Search over biaxial strain in the (0001) plane for TiSiC2 (P3m1). Goal: density = 3.47 g/cm³ within 0.01 g/cm³. Runs: PET-OMat-S, UPET. Runs are available only at -1.5, 0, +1.5 and +3 %.

At −1.5 %: 3.57 g/cm³. Value so far is too high. Since stretching a crystal usually lowers its density, the next setting is +1.5 %, which gives 3.42 g/cm³.

From a linear fit to the last two runs, target near +0.5 %. Closest setting 0 % gives 3.49 g/cm³. Between 0 % and +1.5 %, which are neighbours among the available settings, the result passes 3.47 g/cm³, but neither run is within tolerance. Best available: 0 %, 3.49 g/cm³. Estimated crossing by linear interpolation: about +0.4 %.